### The thickness of a film with (010) faces at which NbW (Cmmm) attains a given density of states near the Fermi level

The question is at which thickness of a film with (010) faces the density of states near the Fermi level of NbW (Cmmm) reaches 1.236 states/eV per atom, within 0.020 states/eV per atom. Calculations with BLYP in SIESTA answer it. All structures used here had previously been relaxed with PBE. Runs could be performed at 4.6, 6.8, 9.1 and 11.4 Å and at no other settings.

The first run, at 9.1 Å, gives 0.909 states/eV per atom. With the value too low and only one run so far, a second run at 4.6 Å is needed. It yields 1.225 states/eV per atom. This lies within the tolerance, and the search ends after two runs.